**Effect of biaxial strain in the (111) plane on the band gap of LiF (rock salt), with a target value in view**

At which biaxial strain in the (111) plane does the band gap of LiF (rock salt) reach 9.04 eV, within 0.01 eV? I answer this with PBEsol calculations in Quantum ESPRESSO 7.5. The settings I can compute are limited to -0.5, 0, +0.5 and +1 %.

I start at 0 % and obtain 9.14 eV. Too high so far. I probe +0.5 % to see which way the value moves, and obtain 9.04 eV. It matches the target of 9.04 eV within the tolerance. Search complete.